From a set of 13 crystals that contain nitrogen, a crystal with a maximum zone-centre phonon frequency without LO shift of 622.75 cm⁻¹ (tolerance 8.00 cm⁻¹) is sought. The calculations are carried out with MACE-MPA-0 in MACE, for one candidate at a time.

The values of the mean atomic mass, known beforehand for all candidates, are given in the table below.

```
candidate   structure  mean atomic mass (u)
MoSbN          P4/nmm                    77
YScAlN3            Pm                    34
HfMoCN            P-6                    75
AlGa3In2N6         Cm                    46
TiWN             P3m1                    82
CrMo7N8          Pmm2                    52
TaNbN2           P3m1                    75
Sc2Hf3C4N         R3m                    69
TaNbCN           Pmm2                    75
HfTi2CN2       I4/mmm                    52
HfTiCN           P3m1                    63
Ti4C3N          Pm-3m                    30
Ga5As2P2N         R3m                    57
```

For crystals that contain nitrogen, previous results show a tendency for the maximum zone-centre phonon frequency without LO shift to be lower where the mean atomic mass is higher. This is used to guide the search.

The first candidate is TiWN, whose maximum zone-centre phonon frequency without LO shift comes out as 370.18 cm⁻¹.

With the value too low, YScAlN3 is chosen next for its lower mean atomic mass of 34 u. The calculation returns 634.84 cm⁻¹.

With the value too high, AlGa3In2N6 is chosen next for its higher mean atomic mass of 46 u. The calculation returns 703.77 cm⁻¹.

The calculation for AlGa3In2N6 does not follow the rule of thumb, as the result moves away from the target. Other factors besides the mean atomic mass therefore play a part, and further candidates are examined. With the value too high, HfTiCN is chosen next for its higher mean atomic mass of 63 u. The calculation returns 629.45 cm⁻¹.

This is close enough to the target of 622.75 cm⁻¹, and the search concludes with this crystal after four runs.